Target: an electron affinity of 3.4 eV, with a tolerance of 0.1 eV, from a pool of 9 films with (11-20) faces that contain selenium. We calculate candidates one by one with HSE06 in the unnamed code. Earlier calculations give the band gap of each candidate. The table below lists them.

| candidate | crystal structure | film | band gap (eV) |
|---|---|---|---|
| ZnInAsSe(11-20) | R3m | 8.3 Å | 2.02 |
| GaCdSbSe(11-20) | R3m | 19.4 Å | 1.34 |
| Pb5Te3Se2(11-20) | R-3m | 4.5 Å | 1.81 |
| ZnSe(11-20) | R3m | 10.0 Å | 2.89 |
| InHgPSe(11-20) | R3m | 6.3 Å | 1.72 |
| Zn2Cd2SeS3(11-20) | R3m | 8.0 Å | 2.80 |
| Mg2Zn3TeSe4(11-20) | R3m | 4.1 Å | 3.42 |
| Zn4CdTeSe4(11-20) | R3m | 8.2 Å | 2.45 |
| ScInSe2(11-20) | R3m | 9.6 Å | 1.42 |

For films with (11-20) faces that contain selenium, earlier results point to a pattern: when the band gap is larger, the electron affinity is mostly smaller. We choose candidates with that in mind.

First up is Mg2Zn3TeSe4(11-20), which gives 3.0 eV. Below the target, so a smaller band gap is next: Zn2Cd2SeS3(11-20) with 2.80 eV. Result: 3.7 eV. A linear estimate through the last two points suggests a band gap near 3.07 eV. ZnSe(11-20), with 2.89 eV, is the nearest candidate left, and it gives 3.5 eV. This is the crystal we were after, found after three runs.